We calculate the minimum direct gap of Al7As2P3N2 (Imm2) with LAK in VASP 6.6.1 at several values of the strain along [001] under uniaxial stress, and stop when it reaches 0.773 eV within 0.020 eV. The crystal structures come from an earlier relaxation with PBEsol. We restrict the search to 0, +1, +2 and +3 %, since the setup allows runs at these settings only.

The first result is 0.890 eV, at 0 %. At the outermost setting the first run gives a value that is too high. The remaining candidates all lie on one side, and the next run, with +1 %, gives 0.811 eV.

The change goes the right way but does not reach the target yet. A run further on, at +3 %, gives 0.655 eV. The results at +1 % and +3 % bracket the target. We therefore try +2 %, between the two, and get 0.736 eV. The search ends without a match. Settings +1 % and +2 % are neighbours and enclose 0.773 eV, yet both miss the tolerance. Of the two, +2 % gives the closer value, 0.736 eV, and a linear estimate places the target near +1.5 %.

For reference, the table below gives each run described so far, in the order of execution.

```
strain (%)  minimum direct gap (eV)
0                             0.890
1                             0.811
3                             0.655
2                             0.736
```